There are 11 crystals of space group P4/mmm to choose from. The aim is a Debye temperature of 348.3 K, within 9.0 K. Candidates are calculated one after the other with PBEsol in VASP.

For each candidate, earlier calculations provide the volume per atom. The table collects these values.

| candidate | volume per atom (Å³) |
|---|---|
| Ti2InW | 17.0 |
| BaNaNb2O6 | 12.9 |
| FeAuPt2 | 14.8 |
| Ti2PtW | 15.2 |
| Mn2FeNi | 11.2 |
| CdPd | 16.6 |
| Ge4Se3S | 20.9 |
| MgZn | 17.2 |
| CsCd4P3 | 25.2 |
| AlRh2W | 13.8 |
| Cd2Rh | 20.4 |

Earlier results for crystals of space group P4/mmm show a pattern. Those with a larger volume per atom mostly have a lower Debye temperature. This guides our choice among them.

MgZn is the first candidate. It gives a Debye temperature of 259.1 K. This result is too low. A crystal with a smaller volume per atom is tried next. That is AlRh2W, with a volume per atom of 13.8 Å³. It gives 475.6 K. A linear estimate from the last two results points to a volume per atom of about 15.8 Å³. The closest remaining candidate is Ti2PtW, with 15.2 Å³. Its result is 349.7 K. The result lies within the tolerance. So this is the crystal sought.